### Adjusting thickness of a film with (100) faces to obtain a given density of states near the Fermi level for TaVN2 (Imm2)

Aim: the thickness of a film with (100) faces that brings the density of states near the Fermi level of TaVN2 (Imm2) to 1.01 states/eV per atom, within 0.02 states/eV per atom. Method: PBEsol in VASP 6.6.1. I can run the calculations only at the following settings: 4.3, 5.7, 7.1 and 8.5 Å.

The first run, at 7.1 Å, gives 0.68 states/eV per atom. The result falls short of the target. To see which way to move, I make a second run at 8.5 Å, which gives 0.66 states/eV per atom.

Since the last step moved away from the target, I turn to 5.7 Å. The result is 0.78 states/eV per atom. I continue further in the same direction, to 4.3 Å. The result is 1.00 states/eV per atom. The result lies within the tolerance. I end the search after four runs.